## Choosing the strain along [100] under uniaxial stress that gives Ga3B3AsN5 (Cm) a target volume per atom

At which strain along [100] under uniaxial stress does Ga3B3AsN5 (Cm) reach a volume per atom of 11.15 Å³, within 0.01 Å³? This is answered with PBEsol calculations in Quantum ESPRESSO 7.5. Only the settings 0, +0.8, +1.6 and +2.4 % are available for calculation.

The first run, at +0.8 %, gives 11.18 Å³.

The last result was too high. The relevant physical fact is that stretching a crystal usually gives it more volume. Accordingly, 0 % was chosen next. This run gave 11.15 Å³. The deviation from 11.15 Å³ is within the tolerance. In total, the search took two runs.